Using VASP with PBE, we looked for the strain along [001] under uniaxial stress at which ZrTiO4 (Pmmm) attains an effective hole mass of 2.83 mₑ, accepting results within 0.03 mₑ. Runs are available at -1, 0, +1 and +2 % and at no other settings.

Beginning at 0 %, we find 2.41 mₑ.

That falls short of the target. To find out which way the setting should move, we ran a second calculation at +2 %, which gives 2.84 mₑ.

This is within the tolerance of the target value, so the search ends here after two runs.